To find the pressure for which the lattice parameter c of Zn2TeSe (P3m1) equals 6.6194 Å within 0.0100 Å, we run a series of PW91 calculations in SIESTA. The choice is restricted to the settings 0, 2, 4, 6 and 8 GPa, since runs are possible at these values only.

We start at 0 GPa, which gives 6.8496 Å. So far the value is too high. Since pressure usually shortens the lattice parameters, the next run moves to the side that this points to, with 2 GPa, and gives 6.7788 Å.

A linear estimate through the two most recent results points to about 6.5 GPa. At 6 GPa, the nearest setting available, we get 6.6696 Å. A linear estimate from the last two results puts the target near 7.8 GPa. We therefore run at 8 GPa, the closest available setting, and obtain 6.6226 Å. With 6.6226 Å at 8 GPa, the target of 6.6194 Å is reached, after four runs.

Here are all of the runs from this part, in the order in which they were made.

```
pressure (GPa),c (Å)
0,6.8496
2,6.7788
6,6.6696
8,6.6226
```